Searching crystals that contain zinc for a chosen shear modulus

Which of these 14 crystals that contain zinc reaches a shear modulus of 29.43 GPa? A miss of up to 1.00 GPa is allowed. We compute the shear modulus of one candidate after another, using PET-OMAD-S in UPET. We start from known values. Earlier calculations give the mean nearest-neighbour distance listed here for each candidate.

```
candidate           mean nearest-neighbour distance (Å)
ZnHgSiSe2S2 (P-4)                                2.2896
NaYZnN2 (I4mm)                                   1.9965
MgZnCdS3 (C222_1)                                2.4017
Zn4Te3Se (P-4m2)                                 2.5686
MgZn2CdTe4 (Pm)                                  2.6764
ZnCdTeSe (P3m1)                                  2.5707
Zn2InAgSe4 (I-42m)                               2.4911
Zn3HgTe4 (P3m1)                                  2.6547
MgZnO2 (P3m1)                                    1.9732
Zn2SeO (P-4m2)                                   2.1288
SrZnAsF (P4/nmm)                                 2.5094
Zn3CdHgS5 (R3m)                                  2.3702
Na2Zn3Te4 (P-43m)                                2.7659
KLiZnTe2 (I-4m2)                                 2.9017
```

For crystals that contain zinc, earlier results link mean nearest-neighbour distance and shear modulus. Where the mean nearest-neighbour distance is larger, the shear modulus is mostly lower. That steers the search. MgZn2CdTe4 comes first. Its shear modulus is 16.34 GPa. That is too low. So we pick a crystal with a smaller mean nearest-neighbour distance: ZnHgSiSe2S2, whose mean nearest-neighbour distance is 2.2896 Å. It gives 20.36 GPa. The value falls short. We choose NaYZnN2 next, since its mean nearest-neighbour distance, 1.9965 Å, is smaller. It gives 41.91 GPa. Drawing a straight line through the last two results suggests a mean nearest-neighbour distance of about 2.1662 Å. Next is Zn2SeO, which comes nearest with 2.1288 Å. It returns 29.20 GPa. That matches 29.43 GPa. The search ends after four runs.